### Which biaxial strain in the (001) plane gives CdF2 (fluorite) the wanted maximum zone-centre phonon frequency without LO shift

The question here is which biaxial strain in the (001) plane brings the maximum zone-centre phonon frequency without LO shift of CdF2 (fluorite) to 309.0 cm⁻¹, within 0.8 cm⁻¹. I ran PBEsol in GPAW to find it. The available runs cover 0, +0.8, +1.6 and +2.4 % and nothing in between.

My first calculation is at 0 %. It gives 303.7 cm⁻¹.

My first run used a setting at one end of the available range, and the value came out too low. That left only the settings on one side. I ran +0.8 % next, and it gave 309.4 cm⁻¹.

This lies close enough to the target of 309.0 cm⁻¹, and I stopped after two runs.